At which biaxial strain in the (11-20) plane does the density of SiO2 (P6_422) come to 2.460 g/cm³, to within 0.004 g/cm³? This is answered here by PBEsol calculations using VASP 6.6.1. No settings other than -3.6, -2.4, -1.2 and 0 % are available for runs.

The first run, at 0 %, gives 2.400 g/cm³.

The current value being too low, the next setting is taken on the side indicated by the fact that stretching a crystal usually lowers its density. At -2.4 %, 2.457 g/cm³ is found. The target of 2.460 g/cm³ is thus reached within the tolerance, and the search ends here.